For V3Ga (Pm-3n), the aim is a density of 7.47 g/cm³ within 0.03 g/cm³, reached by varying the pressure. The runs use PBEsol in SIESTA. Calculations are available only at the settings 0, 4, 8 and 16 GPa.

The search begins at 0 GPa, where the result is 6.93 g/cm³. The value obtained so far is too low. Since pressure raises the density, the next run uses 4 GPa, which gives 7.08 g/cm³. A straight line through the last two runs reaches the target at about 14.4 GPa. The nearest available setting is 16 GPa, which gives 7.46 g/cm³. This value lies within the tolerance of the target, so the search stops here.